### Which of the crystals of space group C222 has the wanted density

Here the target is a density of 5.37 g/cm³, within 0.10 g/cm³. There are 11 crystals of space group C222 to choose from. We work through them one at a time with MACE-MPA-0+D3(BJ) in MACE 0.3.16.

The mean atomic mass of each candidate is known in advance. Here it is.

```
candidate    mean atomic mass (u)
Al2InAs3                    65.59
Al2Ga3InAs6                 68.96
Zr3GeO8                     39.52
AlGa5Sb6                    92.18
Zr3TiO8                     37.46
Zr2GeO6                     39.01
Zr2HfGeO8                   46.80
TiSi2O6                     22.23
Hf3TiO8                     59.28
Ge2CO6                      28.14
Ge2SnO6                     40.00
```

Earlier work on crystals of space group C222 helps here. In those crystals, the density mostly rises as the mean atomic mass rises. So we pick candidates accordingly.

The first candidate is TiSi2O6. Its density comes out at 2.35 g/cm³.

That is too low. So we pick a crystal with a higher mean atomic mass: Al2InAs3, whose mean atomic mass is 65.59 u. It gives 4.45 g/cm³.

The last two results, joined by a straight line, point to a mean atomic mass of roughly 84.59 u. Next: AlGa5Sb6 (92.18 u), result 5.33 g/cm³.

So this crystal is the one sought. We stop here.